The band gap of HfSeS (P3m1) as a function of biaxial strain in the (0001) plane: work so far

For HfSeS (P3m1), the task is to tune the biaxial strain in the (0001) plane until the band gap is 0.229 eV, within 0.020 eV. Each setting is calculated with LDA in FLEUR MaX-R8.1. The crystal structures were relaxed beforehand with PBE+D3(BJ), a different method from the one used for these values. We can run the calculation at -1, -0.5, 0, +0.5 and +1 %, but not at settings between these values.

The first run, at 0 %, gives 0.394 eV.

The value is above the target. With only one point we cannot yet see the direction, so the next run was at −1 %, giving 0.238 eV.

The value is within the tolerance, and we stopped the search at this point, after two runs in total.